We now ask which of 8 crystals that contain germanium has a band gap of 0.68 eV, within 0.10 eV. The band gap is calculated with PBEsol0 in VASP, one candidate at a time. The crystal structures were not relaxed with the same method. That step had already been done with r2SCAN.

Below, the candidates are listed with their mean atomic mass, which we know beforehand.

| candidate | mean atomic mass (u) |
|---|---|
| MgCu2GeSe4 (I-42m) | 67.49 |
| SiGeSn2Se4S4 (C2) | 65.19 |
| Ge3TeSe2 (C2/c) | 83.91 |
| MgGeSbAs (I2_12_12_1) | 73.40 |
| GeC (P3m1) | 42.32 |
| MgAu2GeSe4 (I-42m) | 100.84 |
| Si3GeO8 (Cmmm) | 23.74 |
| MgAg2GeSe4 (I-42m) | 78.57 |

In earlier results for crystals that contain germanium, crystals whose mean atomic mass is higher mostly have a band gap that is smaller. This gives us a reasonable order in which to try the candidates. The first candidate is Ge3TeSe2, and its band gap comes out as 0.96 eV. This is too high, so we turn to a crystal with a higher mean atomic mass: MgAu2GeSe4, whose mean atomic mass is 100.84 u. It gives 0.64 eV. Since this falls within the tolerance, this crystal is the answer, found after two runs.